## Screening of films with (11-20) faces that contain selenium for a prescribed electron affinity

Objective: identify which of 14 films with (11-20) faces that contain selenium has an electron affinity of 3.532 eV, within 0.060 eV. The electron affinity is calculated for one candidate at a time with PBE in VASP.

The candidates and their band gap, as obtained in earlier calculations:

```
candidate          crystal structure    film  band gap (eV)
MgHgTeSe(11-20)                  R3m  13.5 Å            1.0
BeCdTeSe(11-20)                 P3m1   8.3 Å            1.8
MgZn3Se2S2(11-20)               P3m1   6.0 Å            2.4
Zn2CdSe3(11-20)                 P3m1   6.2 Å            1.7
Pb4SeS3(11-20)                  R-3m   8.6 Å            1.3
RbLuSe2(11-20)                  R-3m   8.3 Å            2.1
NaBiTeSe(11-20)                  R3m   8.7 Å            1.4
Pb2SeS(11-20)                   P3m1   5.0 Å            1.8
LiGaSe2(11-20)                   R3m   4.1 Å            2.6
Mg4Te3Se(11-20)                 P3m1   6.8 Å            2.6
NaSbSeS(11-20)                   R3m  10.2 Å            1.1
AgSbTeSe(11-20)                 P3m1   6.4 Å            0.2
Cd2HgSeS2(11-20)                P3m1   4.3 Å            1.7
PdTeSe(11-20)                   P3m1   3.9 Å            0.4
```

Earlier results for films with (11-20) faces that contain selenium show that those with a larger band gap mostly have a smaller electron affinity. This guides the choice of candidates.

For Cd2HgSeS2(11-20), the first crystal calculated, the electron affinity comes out as 4.083 eV. Since the value exceeds the target, the search moves to a larger band gap. MgZn3Se2S2(11-20), at 2.4 eV, gives 3.550 eV. This is the crystal that was looked for. No further candidates are examined.